## Setting the strain along [1-100] under uniaxial stress to get the target transverse strain for ZrTaCN (P3m1)

The question was what strain along [1-100] under uniaxial stress brings the transverse strain of ZrTaCN (P3m1) to 0.273 %, give or take 0.050 %. I searched for the answer with r2SCAN+D3(BJ)-ATM in the unnamed plane-wave code. Runs are possible only at -2.4, -1.2, +1.2 and +2.4 %.

I started at +2.4 % and got -0.473 %. The value so far was too low. Since a crystal that is stretched in one direction usually shrinks across it, I knew which side to go to, and the next run at -1.2 % gave 0.263 %. That falls within the tolerance, so I did not need further runs. It took two runs in all.